At which biaxial strain in the (0001) plane does the band gap of WTeSe (P-6m2) come to 0.61 eV, within 0.02 eV? Calculations with PBE+D3(BJ) in VASP answer the question. A run is possible at 0, +1, +2 and +3 %, and at no setting in between or beyond.

We start at 0 % and obtain 0.73 eV. A value that is too high at the outermost setting leaves only one direction open. The search therefore tries +1 % next and obtains 0.61 eV. The target, 0.61 eV, is reached within the tolerance, and the search stops.